### Searching crystals that contain tellurium for a target density of states near the Fermi level

Among 8 crystals that contain tellurium, we seek one whose density of states near the Fermi level is 0.455 states/eV per atom, within 0.009 states/eV per atom. Calculations with PBEsol+D3(BJ) in GPAW 26.7.0 check the candidates one at a time. These calculations start from structures that were already relaxed with r2SCAN. For each candidate, the table shows its known mean atomic mass.

| candidate | structure | mean atomic mass (u) |
|---|---|---|
| LiGaTe2 | P3m1 | 82.97 |
| BiSbTe3 | Immm | 142.71 |
| GaIn3Te4 | Pmmm | 115.57 |
| AgSbTe2 | R-3m | 121.21 |
| GaIn2Te2Se | Immm | 105.59 |
| Cu2HgSnTeSeS2 | Cm | 89.64 |
| CdAu2GeTe4 | Amm2 | 136.17 |
| Cd2TeSe | P4/nmm | 107.85 |

Among crystals that contain tellurium, a higher mean atomic mass mostly goes with a higher density of states near the Fermi level, according to earlier results. The search uses this to pick the next candidate. The search begins with GaIn2Te2Se. The calculation gives 0.369 states/eV per atom. That is too low. So the next crystal should have a higher mean atomic mass. We pick GaIn3Te4, with 115.57 u. It gives 0.456 states/eV per atom. So the search has found its crystal. It took two runs.